Among 14 zinc-doped crystals, we look for one whose substitution energy lies within 0.20 eV of 5.32 eV. The calculations use the unnamed code at the r2SCAN+D3(BJ) level, one candidate at a time.

Values of change in volume per atom from earlier calculations are available for all candidates:

```
candidate    crystal structure                                                                defect  change in volume (%)
GaBiTeO6                  P312                                            Zn-doped, cell of 54 atoms                 −0.31
AlIn3N4                     Pm                                            Zn-doped, cell of 32 atoms                  0.93
Ga4Te3S                     Cm                                            Zn-doped, cell of 32 atoms                 −1.33
YSc2InN4                 I-4m2  Zn-doped, −0.75% biaxial strain in the (001) plane, cell of 40 atoms                 −0.12
BaMgAgGe2                I-4m2                                            Zn-doped, cell of 45 atoms                  0.09
Ti3In                 P6_3/mmc                                            Zn-doped, cell of 24 atoms                 −1.60
GaInAs2                   P3m1                                            Zn-doped, cell of 32 atoms                 −1.85
TiAl2O5                   Cmcm                                            Zn-doped, cell of 48 atoms                  1.21
Al4Se3S                   P3m1                                            Zn-doped, cell of 32 atoms                 −0.71
InHg                      R-3m  Zn-doped, +2.4% biaxial strain in the (0001) plane, cell of 32 atoms                 −0.56
GaInCuAgSe4                I-4                                            Zn-doped, cell of 32 atoms                 −1.72
Ga2AgAsSe2               I-4m2                                            Zn-doped, cell of 30 atoms                 −0.42
ScGaCu2O4                P-3m1                                            Zn-doped, cell of 32 atoms                  0.82
Ga3InCu4O8                P2/m                                            Zn-doped, cell of 32 atoms                  1.23
```

Earlier results for zinc-doped crystals show that those with a larger change in volume per atom mostly have a higher substitution energy, and this guides the choice of the next candidate.

The first candidate is Zn-doped YSc2InN4, with a calculated substitution energy of 1.29 eV. Too low. The next choice is Zn-doped TiAl2O5, whose change in volume per atom of 1.21 % is larger, and it yields 6.43 eV. Linear estimate for the change in volume per atom at the target: about 0.92 %. Nearest remaining candidate: Zn-doped AlIn3N4, at 0.93 %, giving 4.26 eV. The search ends here without a match. On the basis of the results so far and the rule guiding the search, the wanted crystal should have a change in volume per atom between 0.93 % and 1.21 %, but none of the candidates not yet calculated falls in that range. The closest result was that of Zn-doped AlIn3N4, at 4.26 eV.